## Protocol: finding a chosen formation energy within a set of crystals of space group Fm-3m

Which of 12 crystals of space group Fm-3m has a formation energy of -0.9971 eV/atom, within 0.0900 eV/atom? The formation energy is calculated for one candidate at a time with PBE in VASP. For each candidate, the table lists the mean nearest-neighbour distance obtained in earlier calculations.

| candidate | mean nearest-neighbour distance (Å) |
|---|---|
| NbW3 | 2.7793 |
| AuPt7 | 2.8200 |
| InMo3 | 2.8028 |
| InPb2BiO6 | 2.2798 |
| WMoO6 | 1.9068 |
| Sr2CuWO6 | 2.1251 |
| K3LuI6 | 3.3035 |
| K2TaNbS6 | 2.6330 |
| YPb2BiO6 | 2.2930 |
| ScTaGe2O6 | 2.1598 |
| Ta3Fe | 2.7593 |
| Ca2ZrHfO6 | 2.2244 |

A guide for the search comes from earlier results for crystals of space group Fm-3m. Within this group, a larger mean nearest-neighbour distance mostly goes with a higher formation energy. Candidate 1 is YPb2BiO6, giving -1.5631 eV/atom. Because the last result falls short of the target, K2TaNbS6 is taken next for its larger mean nearest-neighbour distance of 2.6330 Å. Its result is -0.9708 eV/atom. With this the search is complete. This crystal meets the target of -0.9971 eV/atom within the tolerance.